The search covers 14 crystals of three elements. The goal is a band gap of 4.7 eV within 0.2 eV, calculated for each candidate in turn with PBE+D3 in CP2K. The structures come from an earlier relaxation with PBEsol, not with the method used here. You start from the known mean atomic masses of the candidates, listed below.

\begin{tabular}{lrr}
\hline
candidate & structure & mean atomic mass (u) \\
\hline
InCuAg2 & I-4m2 & 98.53 \\
SiSeS & I2\_12\_12\_1 & 46.37 \\
InCuO2 & R-3m & 52.59 \\
Al2InP3 & I-4m2 & 43.62 \\
Si4GeC5 & P3m1 & 24.50 \\
SiGe5N8 & F-43m & 35.95 \\
Si2GeSn5 & I-42m & 90.29 \\
Cd2TeSe & R3m & 107.85 \\
Al2BP3 & I-4m2 & 26.28 \\
Mg2ZnO3 & C2/m & 27.00 \\
Si2GeC & Pmn2\_1 & 35.20 \\
MgSiO3 & C2/c & 20.08 \\
LaAlO3 & R-3c & 42.78 \\
K2PbO3 & Cmcm & 55.57 \\
\hline
\end{tabular}

Among crystals of three elements, those with a higher mean atomic mass mostly have a smaller band gap in earlier results, and this guides our choice.

Al2InP3 comes first, with a band gap of 1.6 eV. The result lies below the target. You move to a lower mean atomic mass and pick MgSiO3 (20.08 u), which yields 4.7 eV. The value is close enough to 4.7 eV, so this crystal is the answer.